### Tuning the transverse strain of AlRu (CsCl type) by strain along [001] under uniaxial stress

We ask at which strain along [001] under uniaxial stress the transverse strain of AlRu (CsCl type) reaches -0.411 %, within 0.080 %, and answer with PBE calculations in VASP. Runs are available at -2.4, -1.2, +1.2 and +2.4 % and at no other setting.

Our first run uses -2.4 % and returns 0.779 %. It is known that a crystal that is stretched in one direction usually shrinks across it. As the present result is too high, the search continues with +1.2 % and finds -0.372 %. This falls inside the tolerance, and no further run is needed.